### The effective electron mass of crystals of four elements and a search for a target value

This part looks for a crystal among 9 crystals of four elements whose effective electron mass is 0.29 mₑ, with a tolerance of 0.01 mₑ. Candidates are calculated one after the other with WC, using SIESTA. For each candidate, the minimum direct gap has been calculated before, and the values are given in the table below.

```
candidate   structure  minimum direct gap (eV)
MgZnCdS3         P3m1                      1.8
Zn3CdHgS5         R3m                      0.8
Zn2Al3InO8       R-3m                      2.9
Ba2ZnB2O6        R-3m                      3.7
MgCd2SeS2       I-4m2                      1.4
BaSrZr2O6        Amm2                      3.4
ScAlIn2N4          Cm                      1.5
Cu4SiCO6           C2                      1.6
Zn3CdSeS3        P3m1                      0.8
```

Among crystals of four elements, a larger minimum direct gap has mostly been found together with a larger effective electron mass in earlier results, so this helped decide which candidate to try next. The search starts with ScAlIn2N4, which gives 0.19 mₑ. This is too low, so the next candidate has a larger minimum direct gap: MgZnCdS3, with 1.8 eV. It gives 0.18 mₑ. The result for MgZnCdS3 moved away from the target, against the rule of thumb, so the minimum direct gap is not all that counts. The search goes on from here. Since the result is below the target, a crystal with a larger minimum direct gap is chosen next. This is Zn2Al3InO8, whose minimum direct gap is 2.9 eV, and it gives 0.29 mₑ. This is within the tolerance of the target, so this crystal is the one that was looked for.